This search covers 10 films with (100) faces. The goal is an ionisation energy of 5.385 eV within 0.100 eV, and candidates are calculated one after another using PBEsol in the unnamed code. The band gaps of the candidates, known from earlier calculations, are as follows:

| candidate | crystal structure | film | band gap (eV) |
|---|---|---|---|
| ZrTiO4(100) | Pmn2_1 | 7.8 Å | 3.862 |
| Zn2CdTe3(100) | I-4m2 | 8.8 Å | 1.619 |
| GaAlN2(100) | P-4m2 | 14.1 Å | 2.078 |
| SrS3(100) | Aea2 | 13.5 Å | 0.951 |
| WO3(100) | P4/ncc | 7.9 Å | 1.900 |
| Mg2CdSeS2(100) | Cmc2_1 | 12.3 Å | 2.516 |
| Cd2SiSnP4(100) | I-4 | 5.8 Å | 0.987 |
| Li2SO4(100) | P2_1/c | 8.1 Å | 5.943 |
| LuCrO3(100) | Pnma | 5.5 Å | 0.423 |
| Cd3SeS2(100) | Imm2 | 6.3 Å | 1.651 |

Among films with (100) faces, a larger band gap has mostly gone with a higher ionisation energy in earlier results, and this guides which candidate to try next.

The calculation for WO3(100), our first candidate, returns 8.541 eV. That is above the target, so the next candidate should have a smaller band gap: LuCrO3(100), whose band gap is 0.423 eV. It gives 3.997 eV. According to a straight line through the two most recent results, the target corresponds to a band gap of about 0.874 eV. The candidate closest to this value is SrS3(100), with 0.951 eV, and it produces 4.439 eV. Since the value is too low, the next choice is Cd3SeS2(100), whose band gap of 1.651 eV is larger. It yields 5.785 eV. A straight line through the last two results suggests a band gap near 1.443 eV. Zn2CdTe3(100), at 1.619 eV, is the nearest remaining candidate and yields 5.181 eV. Where this leaves us: the wanted crystal should have a band gap no lower than 1.619 eV and no higher than 1.651 eV. No candidate left untried meets that condition, so the search is closed after five runs. The best result was 5.181 eV, obtained for Zn2CdTe3(100).